**Identifying a crystal with a prescribed band gap among crystals that contain silicon**

Among 11 crystals that contain silicon, one with a band gap of 7.5 eV within 0.1 eV is sought. Candidates are calculated one after the other with B3LYP using VASP 6.6.1. Prior to these calculations, the crystal structures were relaxed with PBEsol. For all candidates, the mean atomic mass is known in advance and is given below.

```
candidate	mean atomic mass (u)
Si2Sn (P3m1)	58.29
SiO2 (P6_222)	20.03
MgZn3Si4N8 (P1)	27.80
SnSiO4 (Cmmm)	35.13
MgSiN2 (P3m1)	20.10
MgZnSi2N4 (Pc)	25.24
ZrSiGePbO8 (I-4)	43.93
TiSi2O6 (C222)	22.23
MgSiN2 (Pna2_1)	20.10
Si2GeO6 (C222)	24.98
ZrSi3O8 (Cmmm)	25.29
```

Earlier results for crystals that contain silicon show that those with a higher mean atomic mass mostly have a smaller band gap. This tendency guides the choice of candidates here.

For MgSiN2 (P3m1), the first crystal considered, the band gap comes out as 3.3 eV. This value is too low, so a crystal with a lower mean atomic mass is considered next: SiO2, whose mean atomic mass is 20.03 u. It gives 7.6 eV. With this result, the crystal sought has been found, the target of 7.5 eV having been met after two runs.